What biaxial strain in the (001) plane brings the Fermi velocity of InAg3 (Cu3Au type) to 12.04 ×10⁵ m/s, within 0.01 ×10⁵ m/s? This was settled by calculations with PBEsol, using FLEUR MaX-R8.1. Runs can only be carried out at the following settings: -1.5, -1, -0.5 and 0 %.

At 0 %, the first run gave 12.21 ×10⁵ m/s.

Since the first run already used an extreme setting and its value came out too high, the search could only continue in one direction. The next run was made at −0.5 %, which gave 12.04 ×10⁵ m/s. With this result the target of 12.04 ×10⁵ m/s is reached within the tolerance, and the search was ended after two runs.